# Hunting for a particular density among crystals of space group I4_1/amd

Among 10 crystals of space group I4_1/amd, is there one whose density comes to 2.35 g/cm³, within 0.20 g/cm³? The density of each candidate is worked out in turn, using MACE-MPA-0 in MACE 0.3.16. The mean atomic mass of each candidate is already known, and is listed below.

```json
[
  {"candidate": "SrLi4N2", "mean atomic mass (u)": 20},
  {"candidate": "ZrSe2", "mean atomic mass (u)": 83},
  {"candidate": "NaLaO2", "mean atomic mass (u)": 48},
  {"candidate": "NaScO2", "mean atomic mass (u)": 25},
  {"candidate": "Si", "mean atomic mass (u)": 28},
  {"candidate": "TiAg", "mean atomic mass (u)": 78},
  {"candidate": "TiS2", "mean atomic mass (u)": 37},
  {"candidate": "MnB", "mean atomic mass (u)": 33},
  {"candidate": "CoCu", "mean atomic mass (u)": 61},
  {"candidate": "NaYO2", "mean atomic mass (u)": 36}
]
```

Looking at earlier results for crystals of space group I4_1/amd, a higher mean atomic mass generally comes with a higher density. This trend, limited to crystals of space group I4_1/amd, shapes the search. First up is CoCu: its density comes out at 8.87 g/cm³. Too high, so we turn to a lower mean atomic mass, choosing SrLi4N2 (20 u), which gives 2.44 g/cm³. That settles it: this is the crystal that meets the target of 2.35 g/cm³.